For WS2 (single layer), we look for the biaxial strain in its plane that gives a minimum optical phonon frequency of 298.25 cm⁻¹ within 0.40 cm⁻¹. The minimum optical phonon frequency is calculated with LDA, using Quantum ESPRESSO 7.5. For this question, the set of allowed settings is fixed: 0, +0.75, +1.5 and +3 %.

The first setting tried is 0 %, which gives 299.81 cm⁻¹. The result of the first run, made at the edge of the range of settings, was above the target. This leaves settings on one side only. Of these, +0.75 % is run next, with the result 298.02 cm⁻¹.

This result is within the tolerance, and the search ends after two runs. An interpolation between the runs places exactly 298.25 cm⁻¹ at about +0.654 %.